To locate the biaxial strain in the (100) plane giving a band gap of 3.556 eV (within 0.009 eV) for Si3Ge3N8 (Pm), a series of LDA calculations was run in SIESTA 5.4.2. The geometries used here were taken from earlier relaxations with PBEsol. The grid of settings comprised -1.5, -1, -0.5 and 0 % only.

The first run, at 0 %, gave 3.385 eV. The starting run was made at the end of the available range, and its value was too low. Only settings on one side were left, and −1 % was tried next. It gave 3.520 eV. A linear estimate from the last two runs placed the target near −1.27 %, so the next run was made at −1.5 %, the closest available setting. It gave 3.559 eV. The result met the target of 3.556 eV within the tolerance, so no further runs were made.